## Finding the biaxial strain in the (001) plane that gives SrCaTi2O6 (Pmm2) the wanted band gap

Let's find, for SrCaTi2O6 (Pmm2), the biaxial strain in the (001) plane at which the band gap is 2.133 eV, allowing 0.004 eV either way. The calculations are done with PBE in the unnamed plane-wave code. Before guessing, remember that the setting can only be -1.5, -1, -0.5 and 0 %, because those are the runs we are able to do.

Our first run is at 0 %, and it returns 2.077 eV. Because the first run used an extreme setting and undershot, every remaining candidate lies on the same side. Next up is -0.5 %, and it comes out at 2.105 eV. From a linear estimate based on the last two runs, the target should be near -1.00 %, so the next run is at -1 %, the nearest available, giving 2.134 eV. Here the result is inside the tolerance, and the search is done after three runs.